We seek the thickness of a hydrogen-capped film with (110) faces at which the ionisation energy of SiGe (zinc blende) comes to 4.61 eV, within 0.02 eV. Each run is a calculation with LDA in GPAW. Calculations can be run only at the settings 3.9, 5.9, 7.8 and 9.8 Å.

The search starts at 7.8 Å, where the value is 4.68 eV. This is too high. One run does not show which way to go, so a second run follows at 3.9 Å. It gives 5.10 eV. The direction was wrong, so the search reverses. The run at 9.8 Å gives 4.61 eV. The result falls within the tolerance around the target. The search is complete after three runs.